## Target mean nearest-neighbour distance of CsW2O6 (Fd-3m): search over biaxial strain in the (001) plane

The mean nearest-neighbour distance of CsW2O6 (Fd-3m) is to reach 2.0769 Å, within 0.0005 Å, by choice of the biaxial strain in the (001) plane. Runs use PBEsol in GPAW. Calculations can be run at -2, -1, 0, +1 and +2 % only.

Starting at 0 % gives 2.0750 Å.

The value so far is too low. Since stretching a crystal usually moves its atoms apart, the next run uses +1 %, which gives 2.0768 Å. This meets the target within the tolerance. The search ends after two runs.